To find where the band gap of Al2InF9 (P4/mmm) comes to 5.13 eV, within 0.03 eV, we vary the pressure and calculate each setting with PBE in GPAW 26.7.0. We take the structures as relaxed with PBEsol and do not relax them again. We can compute the crystal only at 0, 1.5, 3 and 6 GPa.

We start at 0 GPa and obtain 4.60 eV. No setting lies past the first one, and that first run gives a value that is too low. The search therefore turns to the remaining side and tries 1.5 GPa, which produces 4.74 eV. Drawing a straight line through the two latest points puts the target near 5.7 GPa. At 6 GPa, the nearest setting we can use, the value is 5.14 eV. That meets the target of 5.13 eV within the tolerance, so no further runs are needed.